Screening germanium vacancies for a target defect formation energy

To find a defect formation energy of 6.06 eV, within 0.40 eV, among 12 germanium vacancies, we calculate the defect formation energy of single candidates in turn, with PET-OMat-S+D3(BJ) in UPET.

The outward shift of the neighbours of each candidate is known from earlier calculations and is listed below.

```
candidate,crystal structure,defect,mean outward shift of neighbours (Å)
Ge2SiN4,I-42d,"Ge vacancy, cell of 27 atoms",0.05
SiGeSnN4,Cm,"Ge vacancy (6-fold site), cell of 27 atoms",0.08
ZrGeO4,Cmmm,"Ge vacancy, cell of 23 atoms",0.29
Li2GeTeO6,R3,"Ge vacancy, cell of 39 atoms",0.10
GeAsSe,–,"Ge vacancy (site 2 of 2), sheet, cell of 23 atoms",-0.59
TiPtGe,half-Heusler,"Ge vacancy, cell of 23 atoms",0.01
Si2GeN4,Imma,"Ge vacancy, cell of 27 atoms",0.08
Ba3Ge4,Cmmm,"Ge vacancy (site 1 of 4), cell of 27 atoms",-0.14
Ge2CO2,I-4m2,"Ge vacancy, cell of 24 atoms",0.02
SiGeO4,I4_1md,"Ge vacancy, cell of 47 atoms",0.05
Zn2GeSnO6,R3,"Ge vacancy, cell of 39 atoms",0.25
SiGe5N8,Cc,"Ge vacancy (site 3 of 5), cell of 27 atoms",0.05
```

Earlier results for germanium vacancies show that those with a larger outward shift of the neighbours mostly have a higher defect formation energy. We use this to guide the choice.

First we calculate the Ge vacancy in Li2GeTeO6 and find 11.01 eV. The value lies above the target. Moving to a smaller outward shift of the neighbours, we calculate the Ge vacancy in Ba3Ge4, whose outward shift of the neighbours is -0.14 Å, and get 0.21 eV. A straight line through the last two results puts the target at an outward shift of the neighbours of about -0.01 Å. Among the crystals left, the Ge vacancy in TiPtGe comes nearest, with 0.01 Å, and it gives 4.04 eV. This is too low, so we turn to a crystal with a larger outward shift of the neighbours: the Ge vacancy in SiGeSnN4, whose outward shift of the neighbours is 0.08 Å. It gives 6.30 eV. This is our crystal: the Ge vacancy in SiGeSnN4 gives 6.30 eV, which meets the target of 6.06 eV. The search took four runs.